### Target mean nearest-neighbour distance of SnBi2Te4 (I-4m2): scan over pressure

Calculations with PBE in VASP 6.6.1 were run for SnBi2Te4 (I-4m2) to find the pressure giving a mean nearest-neighbour distance of 3.05 Å, within 0.01 Å. Runs could be carried out only at 0, 1, 2, 3 and 4 GPa.

The search began with a run at 0 GPa and a result of 3.15 Å.

The value at that point was too high. Since pressure usually brings the atoms closer together, the next run used 2 GPa, which gave 3.10 Å.

From the last two runs, a linear estimate placed the target near 4.0 GPa. We used the closest available setting, 4 GPa, and obtained 3.05 Å.

This met the requirement, and no further runs were made.